The aim is to find the pressure at which SrIBr (P4/nmm) has a mean nearest-neighbour distance of 3.286 Å, within 0.003 Å. Each run is a PBE+D3(BJ) calculation in Quantum ESPRESSO 7.5. Only the settings 0, 0.5, 1 and 1.5 GPa are available for runs.

A first calculation at 1.5 GPa yields 3.233 Å. The current value is too low. Since pressure usually brings the atoms closer together, the next run uses 0.5 GPa, which gives 3.268 Å. The last two results, joined by a straight line, reach the target at about -0.01 GPa. At 0 GPa, the nearest available setting, the result is 3.287 Å. This is within the tolerance, and the search ends after three runs.